At what biaxial strain in the (001) plane does the volume per atom of ZrSi2SnO8 (Immm) come to 9.6 Å³, within 0.1 Å³? Calculations with rigid-ion Morse in LAMMPS 22 Jul 2025 answer this. The available settings are limited to -4.5, -3, -1.5 and 0 %.

The first run, at 0 %, gives 10.3 Å³. Our current value is too high, and stretching a crystal usually gives it more volume. The search therefore moves to -3 %, which gives 9.8 Å³.

A linear estimate from the last two runs points to about -4.2 %. The nearest setting we can use is -4.5 %, and it gives 9.6 Å³. This is close enough to the target, and no further runs are needed.